The question here is which share of Te replaced by Bi gives CuTe (Pmmn) a lattice parameter b of 3.9470 Å, within 0.0080 Å. It is answered by a series of PBE+D3(BJ) calculations in VASP. Calculations are available only at the settings 0, 6.25, 12.5 and 25 %.

The first run, at 0 %, gives 3.9805 Å. First run: extreme setting, value too high. Only the settings on one side remain, so 12.5 % comes next. Result: 3.9654 Å. From the last two runs, a linear estimate puts the target at roughly 27.7 %. At 25 %, the nearest setting available, the result is 3.9252 Å. No setting satisfies the tolerance in this case. The results for 12.5 % and 25 %, which are neighbours among the available settings, bracket the target of 3.9470 Å without either coming close enough. The best of them is 12.5 %, with 3.9654 Å. On a straight line between the two results, the target corresponds to about 18.2 %.